Search over biaxial strain in the (001) plane for Zr3Hf5N8 (P2/m), target mean nearest-neighbour distance 2.240 Å within 0.001 Å, using PBEsol in VASP. Choice of setting is restricted to -2.25, -1.5, -0.75 and 0 %.

Beginning at -2.25 %: 2.221 Å.

Stretching a crystal usually moves its atoms apart. With the value too low, this points to -0.75 %, which gives 2.234 Å.

A straight line through the last two results points to about -0.06 %. 0 % is the nearest setting and gives 2.240 Å.

Done: 0 % gives 2.240 Å, close enough to 2.240 Å, in three runs.

The runs are collected in the table below, earliest first.

```
strain (%),mean nearest-neighbour distance (Å)
-2.25,2.221
-0.75,2.234
0,2.240
```